**Finding the biaxial strain in the (0001) plane that gives MgZnO2 (R-3m) a chosen mean nearest-neighbour distance**

Our goal: tune the biaxial strain in the (0001) plane until the mean nearest-neighbour distance of MgZnO2 (R-3m) comes to 2.1328 Å, to within 0.0020 Å. Each run is a PBEsol calculation done in VASP. The settings we can run are -1, 0, +1 and +2 %, and those are the only ones available to us.

At 0 %, our first calculation comes out at 2.1112 Å. The result is too low. It helps to recall that stretching a crystal usually moves its atoms apart. Following that, we try +1 %, which gives 2.1219 Å.

The linear estimate from the last two runs is about +2.0 %. We take +2 %, the nearest setting we have, which gives 2.1326 Å. That falls within the tolerance, so we are done.

Every run mentioned so far appears in the table below, earliest first.

| strain (%) | mean nearest-neighbour distance (Å) |
|---|---|
| 0 | 2.1112 |
| 1 | 2.1219 |
| 2 | 2.1326 |